So here's the problem: for IrWO5 (Amm2), what strain along [010] under uniaxial stress gives a uniaxial stress of -6.5 GPa, to within 0.9 GPa? We'll work it out with PBEsol calculations in the unnamed code. We can only run the calculation at a fixed set of settings, namely -2, -1, +1 and +2 %.

So first we try +1 %. That gives 3.8 GPa. The current value is too high. It is known that more stretching needs more tensile stress. Following that, the next setting is -2 %, with a result of -8.5 GPa.

Somewhere between -2 % and +1 % the target must be reached, so we try -1 % next and get -4.2 GPa. Neither -2 % nor -1 % gives a result within the tolerance of the goal, even though -6.5 GPa lies between them and they are neighbours. The closer one is -2 %, which gives -8.5 GPa. Interpolating linearly between the two results, we would expect to reach the target at about -1.5 %.